Selection by mean nearest-neighbour distance among crystals that contain gallium

The mean nearest-neighbour distance of 12 crystals that contain gallium is calculated one candidate at a time, with PBEsol in VASP, until one comes within 0.04 Å of 2.45 Å. The following table gives the known mean atomic mass of every candidate.

```
candidate          mean atomic mass (u)
Sr2VGaN4 (P4mm)                    44.0
Ga4Ge2SeS (I-4)                    66.9
YAl2GaN4 (Pmmm)                    33.6
SrGaCu2 (R-3m)                     71.1
ScGaB2N4 (Amm2)                    24.0
NbGaO4 (Pmc2_1)                    37.8
GaSi2 (CdI2 type)                  42.0
Ga7Sb2P5 (R3m)                     63.3
GaIn5N6 (R3)                       60.7
Li8Ga2Au4AsP (Pm)                  68.0
TiGaSb (Fdd2)                      79.8
KNaGa2O4 (C2/m)                    33.2
```

Among crystals that contain gallium, earlier calculations indicate that those with a higher mean atomic mass generally also have a larger mean nearest-neighbour distance, and the selection was made on this basis. Starting with ScGaB2N4, the calculated value is 1.72 Å. The value falls short of the target. The next candidate therefore has a higher mean atomic mass: Ga7Sb2P5, at 63.3 u, which gives 2.39 Å. A linear estimate from the last two results places the target near a mean atomic mass of 66.8 u. The closest remaining candidate is Ga4Ge2SeS (66.9 u), which gives 2.43 Å. This crystal is therefore the one sought.